Solution: choosing the biaxial strain in the (001) plane that gives Si (diamond) its wanted longitudinal speed of sound

Sought is the biaxial strain in the (001) plane that brings the longitudinal speed of sound of Si (diamond) to 8.81 km/s, to within 0.01 km/s, as calculated with PBEsol in Quantum ESPRESSO. Runs can be done only at -2.4, -1.6, -0.8 and 0 %.

To begin, -0.8 % is tried, giving 8.76 km/s. Since the value is too low and a single run gives no direction, a second run follows at -1.6 %, with 8.81 km/s. The search therefore ends here, after two runs, with a result close enough to 8.81 km/s.